Finding a crystal with a chosen effective electron mass among crystals that contain antimony

The search looks among 9 crystals that contain antimony for one with an effective electron mass of 0.12 mₑ, to within 0.01 mₑ. Candidates are calculated one after the other with PW91 in FLEUR MaX-R8.1. The geometries come from an earlier relaxation with PBEsol. The following values of band gap come from earlier calculations on the candidates.

| candidate | structure | band gap (eV) |
|---|---|---|
| AlGa2Sb3 | I-4m2 | 0.344 |
| NaSbTeSe | P2/m | 0.513 |
| AlSb | zinc blende | 1.234 |
| Na2Sb2Te3Se | Pm | 0.725 |
| Na2Sb2TeSe3 | Pm | 0.691 |
| Ba2LaSbO6 | C2/m | 4.057 |
| Al2InSbP2 | P3m1 | 0.532 |
| Sr2GaSbO6 | Fm-3m | 1.131 |
| InAlSb2 | P3m1 | 0.414 |

Earlier results for crystals that contain antimony show that those with a larger band gap mostly have a larger effective electron mass. This guides the choice of the next candidate.

First, AlSb is calculated. Its effective electron mass is 0.31 mₑ.

Since the value is too high, the search turns to a smaller band gap, choosing AlGa2Sb3 (0.344 eV). It gives 0.03 mₑ.

On a straight line through the two latest results, the target corresponds to a band gap near 0.630 eV. Next is Na2Sb2TeSe3, the closest of those left at 0.691 eV. It gives 0.16 mₑ.

Joining the last two results with a straight line points to a band gap of roughly 0.584 eV. Of those left, Al2InSbP2, at 0.532 eV, is nearest. It gives 0.12 mₑ.

This is the crystal the search was looking for, found after four runs.